## Screening crystals of two elements for a target Young's modulus

Target: a Young's modulus of 48 GPa, within 8 GPa, among 11 crystals of two elements. Each candidate is calculated in turn with PBE in the unnamed code.

The table below lists the volume per atom of each candidate, taken from earlier calculations.

| candidate | volume per atom (Å³) |
|---|---|
| YTe (rock salt) | 29.3 |
| Si5Ge (C2/m) | 20.9 |
| GaN (P6_3/mmc) | 11.7 |
| TiO2 (Fd-3m) | 24.6 |
| ZrAl3 (I4/mmm) | 17.5 |
| CdF2 (fluorite) | 13.7 |
| SnO2 (I4_1/amd) | 14.2 |
| LaZn (CsCl type) | 26.7 |
| HfC (rock salt) | 12.6 |
| GaN (wurtzite) | 11.8 |
| AlSn (WC type) | 25.4 |

Within crystals of two elements, the volume per atom and the Young's modulus have tended to move in opposite directions: those with a larger volume per atom mostly have a lower Young's modulus. This informs the choice.

1. The first candidate is CdF2, and its Young's modulus comes out as 72 GPa.
2. That is too high, so a crystal with a larger volume per atom is next: ZrAl3, with a volume per atom of 17.5 Å³. It gives 199 GPa.
3. The result for ZrAl3 moved away from the target, against the rule of thumb, so volume per atom is not all that counts. The search continues. Next, AlSn, picked for its larger volume per atom of 25.4 Å³ because the last value was too high. It returns 46 GPa.

That matches the target of 48 GPa, and the search ends after three runs.